## Search over biaxial strain in the (0001) plane for a target density of Si3Ge (R3m)

The question was at which biaxial strain in the (0001) plane the density of Si3Ge (R3m) reached 3.06 g/cm³, within 0.01 g/cm³. I answered it with calculations using Tersoff in LAMMPS. Only the settings -2, -1, 0, +1 and +2 % were available for runs, so I could not check anything in between.

The starting point was 0 %, and the run there gave 3.16 g/cm³.

With the result too high, I used the fact that stretching a crystal usually lowers its density to pick the side of the next step. +2 % gave 3.06 g/cm³.

This was within tolerance. The run at +2 % gave 3.06 g/cm³, close enough to 3.06 g/cm³, and the search took two runs.